Sought: a crystal among 10 crystals of space group P-62m whose volume per atom is 25.97 Å³, within 0.60 Å³. The volume per atom is obtained with PBE in VASP, for one candidate at a time.

Below, the mean atomic mass, already known for every candidate, is listed.

```
candidate  mean atomic mass (u)
SiGe2                        58
Si4C                         25
Li3F                         10
P5C                          28
Ge5Sn                        80
ScB2N3                       18
ZrO5                         29
P3N2                         24
ScAl2N3                      23
In6O                        101
```

A trend known from earlier results for crystals of space group P-62m was used: a higher mean atomic mass mostly goes with a larger volume per atom.

Li3F is calculated first. A volume per atom of 15.19 Å³ is obtained.

Since the value is too low, a candidate with a higher mean atomic mass is chosen. SiGe2 (58 u) gives 17.95 Å³.

The last value lies below the target. Moving to a higher mean atomic mass, In6O (101 u) is calculated, and 25.76 Å³ is obtained.

The target 25.97 Å³ is thereby met, so this crystal was taken as the one looked for.